For Ti3NbO8 (P2/m), the biaxial strain in the (010) plane was varied to bring the mean nearest-neighbour distance to 1.9847 Å, within 0.0002 Å. Each run was a PBE calculation in VASP 6.6.1. For this question, the available settings were -1, 0, +1 and +2 %, and each run used one of these values.

I started at 0 %, which gave 1.9830 Å. At this point the value was too low. From physics, stretching a crystal usually moves its atoms apart. Following this, +2 % was run next and gave 1.9851 Å. The target was enclosed by the runs at 0 % and +2 %. A run at +1 %, between them, gave 1.9847 Å. This met the target of 1.9847 Å within the tolerance, so the search was complete.